This search looks for the biaxial strain in the (001) plane that brings the band gap of HfO2 (I4_1/amd) to 6.18 eV within 0.01 eV, using GPAW 26.7.0 with HSE06@PBE. The structures used here were relaxed beforehand with PBEsol. Calculations are possible at -1, -0.5, 0, +0.5 and +1 %, and at no other settings.

The first run, at 0 %, gives 6.29 eV.

That is too high, and one run does not tell us which way to go, so we try +1 % next. It gives 6.18 eV. Since the value is within the tolerance, the workflow stops at this point.